Among 10 crystals that contain calcium, a crystal is sought whose Debye temperature is 280.2 K, to within 10.0 K. For this purpose the Debye temperature is calculated candidate by candidate with PBEsol using the unnamed plane-wave code.

The mean nearest-neighbour distance of each candidate is known from earlier calculations and is listed in the table below.

| candidate | structure | mean nearest-neighbour distance (Å) |
|---|---|---|
| BaCa3 | Fm-3m | 3.8501 |
| CaTeO4 | Cmcm | 1.9070 |
| CaLi | CsCl type | 3.4116 |
| Ba2SrCaCu4Bi4 | C2/m | 2.9112 |
| SrCa7 | P-6m2 | 3.8672 |
| Ca2TiMn2O8 | C2/m | 1.9480 |
| Ca3GeO | Imma | 2.4893 |
| CaCuO2 | P4/mmm | 2.0499 |
| BaSrCa2Sb2O | I4mm | 2.7759 |
| Ca2AsH | P4/mmm | 2.5224 |

For crystals that contain calcium, a larger mean nearest-neighbour distance has mostly been found to go with a lower Debye temperature in earlier results, and the choice of the next candidate is guided accordingly. For the first candidate, Ca2TiMn2O8, the calculation gives 574.7 K. Since the value exceeds the target, a candidate with a larger mean nearest-neighbour distance is chosen, namely BaCa3 (3.8501 Å). The calculation yields 176.6 K. From a straight line through the two most recent results, a mean nearest-neighbour distance of about 3.3551 Å is expected to meet the target. The next candidate is CaLi, whose mean nearest-neighbour distance of 3.4116 Å comes closest, and the result is 281.6 K. This crystal is therefore the one that was sought, and the search ends.